For TaW7 (P2/m), the strain along [001] under uniaxial stress is to be found at which the density equals 18.304 g/cm³ to within 0.007 g/cm³. The question is answered by calculations with GFN1-xTB, using tblite. No settings other than -2.25, -1.5, -0.75 and 0 % were considered in the calculations.

The value obtained in the first run, at 0 %, is 18.209 g/cm³. The next run used -1.5 %, which gave 18.305 g/cm³. This setting was chosen on the side indicated by physics, since stretching a crystal usually lowers its density and the preceding value was too low.

The target 18.304 g/cm³ is thereby reached within the tolerance, and no further runs were made. Interpolation between the runs places the exact value of 18.304 g/cm³ at about -1.484 %.